The task is to find which of 14 crystals that contain manganese has a Debye temperature of 467 K, within 10 K. We shall calculate the Debye temperature with MACE-MPA-0 in MACE, taking one candidate after another.

From earlier calculations we already know the volume per atom of each candidate:

```
candidate,structure,volume per atom (Å³)
MnFePdSi,F-43m,12.671
MnFe2Pd3,Pmmm,14.384
V2MnFe,P4/mmm,11.782
Mn2ZnNi4Ge,C2/m,12.135
MnFe3Co2,P-3m1,11.501
Mn2AlGaIn2,P4mm,18.036
MnAgAsS3,Cc,22.309
MnFe3,Pmma,11.403
MnPtGe,P4_2/mmc,18.104
MnCrO4,P2_1/m,10.621
MnFe2Ni5Pd4,Pmm2,13.003
NdMn6SiGe5,P-6m2,14.774
MnCdSn2O6,R3,12.992
MnNiPdPt,P2/m,14.260
```

In earlier results for crystals that contain manganese, the volume per atom and the Debye temperature mostly move in opposite directions, with a larger volume per atom going with a lower Debye temperature. This tells us which candidate to pick.

Our first calculation is for Mn2ZnNi4Ge, and it gives 382 K. Since the value is too low, we look for a smaller volume per atom. MnCrO4 has 10.621 Å³, and its result is 532 K. A straight line through the last two results puts the target at a volume per atom of about 11.277 Å³. Of the crystals left, MnFe3 comes nearest, with 11.403 Å³, and it gives 465 K. This lies within the tolerance, so we have found our crystal after three runs.